Question: at what biaxial strain in the (110) plane is the band gap of Si3N4 (I-43d) equal to 3.84 eV, within 0.02 eV? Method: PBEsol calculations with VASP. Keep in mind that runs can be done at -4.5, -3, -1.5 and 0 % and nowhere in between.

Start with 0 %: the result is 3.95 eV. The first result, taken at an end of the range, was too high. That leaves settings on one side only, so we go on with −3 %, which yields 3.69 eV. A linear estimate from the last two runs points to about −1.3 %, so we run at −1.5 %, the closest setting, and get 3.84 eV. The result is within the tolerance, so no more runs are needed. The search took three runs.